## The biaxial strain in the (001) plane that gives Na2LiS3 (Amm2) a chosen density

This search looks for the biaxial strain in the (001) plane that brings the density of Na2LiS3 (Amm2) to 2.004 g/cm³. A deviation of up to 0.006 g/cm³ is accepted. All runs use PBEsol in VASP. Calculations could be carried out at -2, -1, 0, +1 and +2 % and at no other settings.

We begin at 0 %. The result is 2.055 g/cm³. The result so far is too high. It is known that stretching a crystal usually lowers its density. The next run therefore uses +1 %. It gives 2.027 g/cm³.

A straight line through the last two runs reaches the target at about +1.8 %. The nearest available setting is +2 %. It gives 2.000 g/cm³. The tolerance is met, and the search stops after three runs.